**A target volume per atom among crystals of space group R-3c**

One at a time, 15 crystals of space group R-3c are calculated with PBE in VASP 6.6.1 until one gives a volume per atom of 32.03 Å³ within 1.00 Å³. Each candidate's mean atomic mass, available beforehand, is tabulated below.

| candidate | mean atomic mass (u) |
|---|---|
| P | 30.97 |
| Tl3As2 | 152.60 |
| Si3O | 25.06 |
| Nb2Cl3 | 58.43 |
| Ta3I2 | 159.33 |
| Pb | 207.20 |
| LiZnF3 | 25.86 |
| Si2C3 | 18.44 |
| LiNbO3 | 29.57 |
| K3Te2 | 74.50 |
| Na3I2 | 64.55 |
| SiS3 | 31.07 |
| Be | 9.01 |
| As3Se2 | 76.54 |
| AlH3 | 7.50 |

Among crystals of space group R-3c, a higher mean atomic mass has mostly gone with a larger volume per atom in earlier results. The choice of candidates follows this trend.

The first candidate, LiZnF3, gives a volume per atom of 11.23 Å³.

A higher mean atomic mass is needed, and Tl3As2 (152.60 u) is calculated next, returning 31.34 Å³.

This crystal is the one sought, and the search ends after two runs.